Search for a target band gap among crystals that contain silicon

Which of 12 crystals that contain silicon has a band gap of 1.83 eV, within 0.10 eV? The band gap is calculated for one candidate at a time with PBE+U in Quantum ESPRESSO.

Earlier calculations provide the volume per atom for every candidate, as shown below.

```
candidate      structure  volume per atom (Å³)
Li2TiSiO5         P4/nmm                  10.5
SnSiO4             F-43m                  22.8
HfTiSiGeO8         I-4m2                  11.0
ZrSiO4             F-43m                  23.7
ZrSiO4              Cmmm                  10.5
HfTiSi2O8          I-4m2                  10.6
TiSiO4             F-43m                  21.1
HfSiO4              Cmmm                  10.4
Si2N2O            Cmc2_1                  12.2
SnSiO4              Cmmm                  10.2
HfSiO4             F-43m                  23.5
Li4Ti2SiGeO10      P-4m2                  10.9
```

Among crystals that contain silicon, a larger volume per atom has mostly gone with a larger band gap in earlier results. The choice of candidates follows this rule.

Starting with HfSiO4 (F-43m), the result is 4.71 eV. The value is too high. SnSiO4 (Cmmm) is calculated next, because its volume per atom of 10.2 Å³ is smaller. The result is 1.84 eV. This crystal is therefore the one sought, and the search ends.